Searching crystals of the Cu3Au type for a given transverse speed of sound

Out of 12 crystals of the Cu3Au type, we want the one with a transverse speed of sound of 1.65 km/s, give or take 0.07 km/s. Each candidate gets its own PBE run in SIESTA. Here is what earlier calculations give for the volume per atom of each candidate.

```
candidate  volume per atom (Å³)
NbRu3                    14.814
AgPd3                    15.861
HfIr3                    15.630
GaPt3                    15.399
InPt3                    16.681
InCd3                    23.633
TaRu3                    14.837
Mg3In                    22.961
MnZn3                    13.541
Zn3Mo                    14.151
AlPt3                    15.091
LuIn3                    24.580
```

For crystals of the Cu3Au type, a larger volume per atom mostly goes with a lower transverse speed of sound. That is what earlier results show. So it guides our choice. The first run is AgPd3, and it gives 1.95 km/s. That's above the target. We go for a larger volume per atom: InPt3, with 16.681 Å³. Result: 1.88 km/s. The value is too high, so we move to a larger volume per atom. We take Mg3In (22.961 Å³) and get 2.48 km/s. The result for Mg3In moved away from the target. That goes against the rule of thumb. So the volume per atom isn't all that counts. We keep going. Since the result exceeds the target, the next choice is LuIn3, whose volume per atom of 24.580 Å³ is larger. It yields 1.64 km/s. Good. This is the crystal we wanted.